## Searching among crystals of space group R3 for a crystal with a chosen mean nearest-neighbour distance

The search covers 8 crystals of space group R3 and looks for a mean nearest-neighbour distance of 1.941 Å, allowing 0.020 Å. Candidates are calculated singly with RPBE, using GPAW.

For all candidates the mean atomic mass is known in advance, as the following table shows.

```
candidate  mean atomic mass (u)
Al3InO6                    29.2
Li2TaNbO6                  38.4
Ru4Si3Sn                   75.9
AlIn3O6                    46.7
Mg2TiSiO6                  22.1
Ru4Si3C                    62.6
Ru4Si3Pb                   87.0
Ru4Si3Ge                   70.1
```

For crystals of space group R3, a higher mean atomic mass has mostly been found together with a larger mean nearest-neighbour distance in earlier results. The search uses this to decide which candidate to calculate next. The search starts with Ru4Si3Pb, and the calculation gives 2.474 Å. This is too high, so the next candidate should have a lower mean atomic mass. The choice is Li2TaNbO6, whose mean atomic mass is 38.4 u, and it gives 1.951 Å. This crystal is therefore the one the search was looking for, and the search ends after two runs.